### Search over strain along [1-100] under uniaxial stress for a target volume per atom in MoSe2 (R3m)

This section describes a search for the strain along [1-100] under uniaxial stress that brings the volume per atom of MoSe2 (R3m) to 20.22 Å³, within a tolerance of 0.01 Å³. All runs used HSE06+D3 in VASP 6.6.1. Runs could be performed only at 0, +0.5, +1 and +1.5 %.

The search begins at 0 %, with a result of 20.13 Å³. At this point the value is too low. It is known that stretching a crystal usually gives it more volume. Following this, we chose +1 %, which gives 20.24 Å³. The target therefore lies between the results at 0 % and +1 %, so the next run is at +0.5 %, between the two. It gives 20.18 Å³. The search ends without a setting that satisfies the tolerance. Although the target of 20.22 Å³ falls between the results at +0.5 % and +1 %, both miss it by more than the tolerance. The nearer result is that of +1 %, at 20.24 Å³, and interpolating linearly gives about +0.83 %.

All of the runs described in this section are summarized below, in the sequence in which they were performed.

| strain (%) | volume per atom (Å³) |
|---|---|
| 0 | 20.13 |
| 1 | 20.24 |
| 0.5 | 20.18 |